The biaxial strain in the (001) plane is sought at which BeCo2O3 (Imm2) has a density of 5.050 g/cm³ within 0.005 g/cm³. Each run is a PBE calculation in VASP 6.6.1. Settings other than -3, -2, -1 and 0 % are not available.

A first run at −1 % yields 5.018 g/cm³. Because stretching a crystal usually lowers its density, a value that is too low calls for a move to −3 %. That setting gives 5.084 g/cm³.

The last two runs, joined by a straight line, reach the target at about −2.0 %. The run at −2 %, the nearest setting, yields 5.051 g/cm³. This meets the target within the tolerance, and no further runs are needed.